At which biaxial strain in the (0001) plane does the minimum optical phonon frequency of NaAgBrCl (R3m) reach 53.6 cm⁻¹, within 0.4 cm⁻¹? This is answered with PBE calculations in GPAW 26.7.0. The available settings are 0, +1, +2 and +3 %. Runs at other values are not possible.

Starting at 0 %, the value comes out as 56.0 cm⁻¹.

Next run: +1 %, which gives 53.5 cm⁻¹. It was chosen because the first run used a setting at one end of the range and gave too high a value, so all remaining candidates lie on one side.

That is close enough to the target 53.6 cm⁻¹, and the search ends after two runs.

For exactly 53.6 cm⁻¹, interpolation between the runs suggests a setting of about +0.96 %.